### Screening of crystals of three elements for mean nearest-neighbour distance

Which of 15 crystals of three elements has a mean nearest-neighbour distance of 1.897 Å, within 0.040 Å? The mean nearest-neighbour distance is calculated for one candidate at a time with PET-OMat-S in UPET 0.3.1.

The candidates, with their known mean atomic mass:

\begin{tabular}{lr}
\hline
candidate & mean atomic mass (u) \\
\hline
SnSiO4 (P2) & 35.1 \\
ZnFe3C (Pm-3m) & 49.0 \\
Cd2ReC2 (Imm2) & 87.0 \\
CdCo3O4 (P3m1) & 44.2 \\
Ni2AgRh (P3m1) & 82.0 \\
Zr3VN (Cmcm) & 67.7 \\
Ba2CuTe3 (P-6) & 120.2 \\
Sn2TeSe (P4/nmm) & 111.0 \\
Tl3AsSe3 (R3m) & 132.1 \\
Sr2PdO3 (Immm) & 54.9 \\
Be5CdTe6 (P31m) & 76.9 \\
BaHfN2 (P4/nmm) & 86.0 \\
HfGe5N8 (I-4) & 46.7 \\
MnAg2Sn (Heusler) & 97.3 \\
MnCrS4 (Cmmm) & 39.2 \\
\hline
\end{tabular}

The choice is guided by earlier results for crystals of three elements, in which the mean nearest-neighbour distance is mostly larger where the mean atomic mass is higher. Ba2CuTe3 is taken first and gives 2.815 Å. Too high, so the search turns to a lower mean atomic mass, choosing HfGe5N8 (46.7 u), which gives 1.872 Å. The search ends here, as this crystal fulfils the requirement.